## Finding the pressure that gives In3Cu2Sn (Amm2) a chosen density

The task is to find the pressure at which the density of In3Cu2Sn (Amm2) reaches 8.20 g/cm³, within 0.03 g/cm³. Calculations with PET-OMat-S in UPET answer it. Settings are fixed in advance. They are 0, 1.5, 3 and 4.5 GPa, and runs are possible at these only.

The first run is at 3 GPa. It gives 8.02 g/cm³.

So far the result is too low. Since pressure raises the density, the search moves to 4.5 GPa. That run gives 8.19 g/cm³. This is within the tolerance. The search ends.